To find which of 12 films with (001) faces that contain sulfur reaches an electron affinity of 4.4 eV, to within 0.1 eV, the candidates go through PBEsol calculations in VASP one at a time.

Earlier calculations supply one number per candidate, the band gap:

| candidate | crystal structure | film | band gap (eV) |
|---|---|---|---|
| Ir2SbAsS2(001) | P2_1 | 11.8 Å | 0.380 |
| PdSeS(001) | P2_1/c | 5.8 Å | 0.585 |
| AlGaS3(001) | C2/m | 6.8 Å | 1.921 |
| Na3PS4(001) | I-43m | 6.9 Å | 2.675 |
| OsS2(001) | Pa-3 | 5.6 Å | 0.599 |
| Pb2P2S7(001) | C2 | 7.3 Å | 2.026 |
| PbS(001) | rock salt | 11.7 Å | 1.108 |
| Na2CdSnS4(001) | I-42m | 13.1 Å | 0.720 |
| PtS2(001) | Pnnm | 7.4 Å | 0.348 |
| Na3PS3O(001) | – | 14 Å, O at the surface | 2.381 |
| Na4SnS4(001) | P-42_1c | 6.9 Å | 2.140 |
| KNa2SbS4(001) | I-42m | 7.8 Å | 2.369 |

Within films with (001) faces that contain sulfur, earlier results link a larger band gap to a smaller electron affinity in most cases. That link steers the choice.

For Na4SnS4(001), the first candidate, the result is 3.8 eV. That is too low, so the next candidate should have a smaller band gap: PbS(001), at 1.108 eV. It gives 3.3 eV. The result for PbS(001) moved away from the target, against the rule of thumb, so band gap is not all that counts. The search continues. Since the result is too low, the search turns to PtS2(001), whose band gap is smaller at 0.348 eV. Its result is 4.4 eV. That matches the target of 4.4 eV within the tolerance, so the search ends with this crystal.